We need the biaxial strain in the (100) plane that brings the strain normal to the plane of SnSiO4 (Cmmm) to 0.9 %, within 0.1 %. Runs are made with CHGNet 0.3.0+D3(BJ) in the chgnet package. The calculations cover -1.6, -0.8, +0.8 and +1.6 %. No other settings are available.

At +0.8 %, the first calculation gives -0.4 %. The last result was too low. The next step follows because a crystal that is stretched in a plane usually gets thinner across it. It is -0.8 %, which gives 0.5 %. By a straight line through the last two results, the target lies at about -1.51 %. Closest setting: -1.6 %. It gives 1.0 %. That meets the target. -1.6 % gives 1.0 %. The search took three runs.